The strain along [1-100] under uniaxial stress at which HfS2 (CdI2 type) reaches the uniaxial stress I was after

Using PBE+D3(BJ) in VASP, I looked for the strain along [1-100] under uniaxial stress at which the uniaxial stress of HfS2 (CdI2 type) equals −1.3 GPa to within 0.3 GPa. I could only run the calculations at -2, -1, +1 and +2 %, so the answer has to come from those settings.

My first run, at +1 %, gives 1.4 GPa. So far the value was too high. It is well established that more stretching needs more tensile stress, so the next setting to try was −2 %, and it gave −2.9 GPa. Drawing a straight line through the last two results, I expect the target near −0.9 %. I ran the closest available setting, −1 %, and got −1.4 GPa. This is within the tolerance, so the search is over.

Laid out in one place, and in the order in which they were made, the runs look like this.

| strain (%) | uniaxial stress (GPa) |
|---|---|
| 1 | 1.4 |
| −2 | −2.9 |
| −1 | −1.4 |